**In search of the right biaxial strain in the (100) plane: the minimum direct gap of NbAlPb2O6 (P4/mmm)**

For NbAlPb2O6 (P4/mmm), I searched for the biaxial strain in the (100) plane that sets its minimum direct gap to 0.943 eV, within 0.010 eV, using PBE in SIESTA. The settings available to me were limited to -1, 0, +1 and +2 %.

At 0 %, the result is 0.862 eV. Too low, but a single run does not show which way the value moves. A second run at +1 % gives 0.946 eV. That is close enough to the target of 0.943 eV, so the search ends after two runs. Interpolated between the runs, the point of exactly 0.943 eV comes at about +0.96 %.